# Finding the thickness of a hydrogen-capped film with (10-10) faces at which SiC (wurtzite) reaches a wanted electron affinity

Problem: at which thickness of a hydrogen-capped film with (10-10) faces does the electron affinity of SiC (wurtzite) reach 2.07 eV, within 0.02 eV? I answer this with HSE06 calculations in the unnamed code. Before these calculations, I relaxed the crystal structures with PBEsol. Only the following settings can be computed: 8, 10.7, 13.3 and 16 Å.

A first run at 13.3 Å yields 1.99 eV. This is too low, and one run does not tell me which way to go, so I try 10.7 Å. It gives 1.87 eV. That moved away from the target. I turn back and run at 16 Å, which gives 2.07 eV. This is within the tolerance, so the search ends here after three runs.